Among 13 films with (110) faces, one is sought whose electron affinity equals 1.7 eV within 0.1 eV. The candidates are calculated one after the other with PBE+D3 in CP2K 2026.2. The structures entering these calculations were taken from an earlier relaxation with PBE. The band gap of each candidate is known from earlier calculations and is listed below.

```
candidate	crystal structure	film	band gap (eV)
Cs2GaAgF6(110)	Fm-3m	12.7 Å	2.7
LiCuO(110)	I4/mmm	12.0 Å	1.5
BaSe(110)	rock salt	18.9 Å	1.6
AlN(110)	zinc blende	12.4 Å	2.8
Sb4Te3Se3(110)	C2/m	7.0 Å	0.9
InCuSe2(110)	I-42d	4.2 Å	1.2
MgTe(110)	zinc blende	16.1 Å	2.2
NaLaO2(110)	I4_1/amd	6.8 Å	1.9
Cs2LiCl3(110)	Cmcm	4.2 Å	4.5
GeSnO4(110)	I4_1md	7.0 Å	1.6
AlAs(110)	zinc blende	14.2 Å	0.9
Si2GeC(110)	Pmc2_1	9.0 Å	0.7
AgPS3(110)	C2/m	22.6 Å	1.4
```

Among films with (110) faces, the electron affinity has in earlier results mostly fallen as the band gap rises, and the search is guided accordingly.

The first candidate is LiCuO(110), whose electron affinity comes out as 2.4 eV.

As the value exceeds the target, the next candidate should have a larger band gap. This is NaLaO2(110), at 1.9 eV, which gives 1.7 eV.

The search is thus complete: this crystal meets the requirement within the tolerance.